Target: a mean nearest-neighbour distance of 2.7732 Å for ZrNb7 (P2/m), within 0.0020 Å. The setting to vary is the biaxial strain in the (100) plane. All runs use SevenNet-0 in SevenNet. The search is limited to -2.25, -1.5, -0.75 and 0 %. Runs cannot be made at any other setting.

The opening run uses −1.5 %. It yields 2.7581 Å. The value so far is too low. It is known that stretching a crystal usually moves its atoms apart. The next setting is therefore 0 %. It gives 2.7910 Å. A linear estimate from the last two runs points to about −0.81 %. The closest setting that can be used is −0.75 %. The result there is 2.7741 Å. The result meets the target of 2.7732 Å within the tolerance. The search stops after three runs.